## A target Young's modulus among crystals of space group I4/mmm that contain rhodium

This search covers 8 crystals of space group I4/mmm that contain rhodium. The goal is a Young's modulus of 172 GPa, within 4 GPa. Each candidate is calculated in turn with PET-OMat-S in UPET 0.3.1. The following values of the formation energy were calculated earlier. There is one per candidate.

```
candidate     formation energy (eV/atom)
Ni2Cu2Rh                           0.088
Mg2FeNi4RhC2                      -0.166
NiAgRh2                            0.271
Al4Co2RhRu                        -0.745
Mg2CoNi4RhC2                      -0.180
Co2Rh2Ru                           0.054
Mg2Ni4RhRuC2                      -0.180
Mg2MnNi4RhC2                      -0.174
```

For crystals of space group I4/mmm that contain rhodium, earlier data link formation energy and Young's modulus in opposite directions. A higher formation energy mostly comes with a lower Young's modulus. The search follows this link.

1. The search starts with Mg2CoNi4RhC2. The result is 198 GPa.
2. The result is above the target. The next candidate should have a higher formation energy. That is Ni2Cu2Rh, at 0.088 eV/atom, which gives 173 GPa.

The search is complete after two runs. This crystal meets the target.